At which pressure does the volume per atom of ZnSnO2 (P4/nmm) reach 15.555 Å³, within 0.200 Å³? This is determined by calculations with LDA in SIESTA 5.4.2. Only the settings 0, 4, 8 and 16 GPa are available for calculation.

Starting at 0 GPa, a value of 16.272 Å³ is found. Result so far: too high. It is known that pressure lowers the volume per atom. Accordingly, 8 GPa was run next and gave 14.894 Å³.

By a straight line through the two latest results, the target lies at about 4.2 GPa. The run at 4 GPa, nearest to it, gives 15.476 Å³. This falls within the tolerance, so no further settings were tried.